I want to know at which volume per atom the pressure of HfSi (zinc blende) comes to 190 GPa, within 10 GPa. To find out, I run PBEsol calculations in VASP 6.6.1. I can only run the calculation at the following settings: 12.221, 24.647, 25.933 and 26.828 Å³.

I start with a run at 24.647 Å³ and obtain 6 GPa. My result is too low at this point. Since a smaller volume means a higher pressure, the next setting should be 12.221 Å³. It gives 195 GPa. This result lies within the tolerance of the target value, so no further run is needed. Interpolating between the runs, I would reach exactly 190 GPa at about 12.550 Å³.